### Selecting among crystals that contain cadmium by effective electron mass

Which of 12 crystals that contain cadmium reaches an effective electron mass of 0.30 mₑ, to within 0.01 mₑ? Candidates are calculated in turn with r2SCAN in VASP. For each candidate, the band gap is known from earlier calculations and appears in the following table.

| candidate | structure | band gap (eV) |
|---|---|---|
| MgAl4CdS8 | F-43m | 3.0 |
| Mg2Cd4Te5S | Cm | 1.6 |
| MnCd3Te4 | Pmm2 | 1.5 |
| Cs4CdPb3Br12 | Im-3m | 2.0 |
| Zn3CdO4 | Cm | 0.8 |
| Zn3CdTe2S2 | Cmm2 | 1.2 |
| Zn4Cd3O7 | Imm2 | 0.4 |
| Zn3CdHg2S6 | Cm | 1.1 |
| MgZn2Cd2Te5 | R3m | 1.3 |
| LiInCd2Se4 | I-42m | 1.6 |
| Cd5SeS4 | Imm2 | 1.3 |
| Mg3Zn5CdSe9 | P31m | 2.0 |

For crystals that contain cadmium, earlier results link a larger band gap with a larger effective electron mass in most cases, which indicates where to look next.

1. The search opens with Mg2Cd4Te5S, at 0.15 mₑ.
2. The value is too low, which points to a larger band gap. The next candidate, MgAl4CdS8 at 3.0 eV, gives 0.42 mₑ.
3. The next candidate, Cs4CdPb3Br12, has a smaller band gap of 2.0 eV, chosen because the last result was too high. Its result is 0.30 mₑ.

This crystal is the one sought, which ends the search after three runs.